We look for the share of In replaced by Ga at which InAs (zinc blende) has a band gap of 0.62 eV, within 0.05 eV, using HSE06 calculations in VASP. A relaxation with r2SCAN preceded these calculations and fixed the structures. Calculations are available only at the following settings: 0, 25, 50, 75 and 100 %.

Starting at 0 %, the run gives 0.43 eV.

Starting at an extreme setting gave a value below the target. The remaining candidates therefore all lie on one side, and 50 % is tried next. The result is 0.71 eV.

The linear estimate from the last two runs is about 34 %. We take 25 %, the nearest setting available, and obtain 0.59 eV.

The search is complete, since the result now meets the target of 0.62 eV within the tolerance. It used three runs.